For NbVSiN (R3m), the pressure is varied until the volume per atom comes to 12.189 Å³ within 0.020 Å³. Method: PBEsol, program: VASP 6.6.1. The available settings are limited to 0, 1.5, 3, 4.5 and 6 GPa.

The first run is made at 0 GPa. Result: 12.354 Å³. Because pressure lowers the volume per atom, and the value obtained so far is too high, the search was moved to 1.5 GPa. This run gave 12.264 Å³. By a straight line through the two latest results, the target lies at about 2.7 GPa. The run at 3 GPa, nearest to it, gives 12.177 Å³. This meets the target of 12.189 Å³ within the tolerance. No further runs were made.